The question is which biaxial strain in the (010) plane gives Al3In2P4N (Cm) a strain normal to the plane of 1.40 %, allowing 0.10 %. It is settled by PBEsol calculations in SIESTA 5.4.2. Calculations are available only at the following settings: -2, -1, +1 and +2 %.

Starting at -1 % yields 0.69 %.

It is known that a crystal that is stretched in a plane usually gets thinner across it. With the current value too low, the next run uses -2 % and yields 1.43 %.

Here the result is close enough to 1.40 % to fall within the tolerance, which ends the search.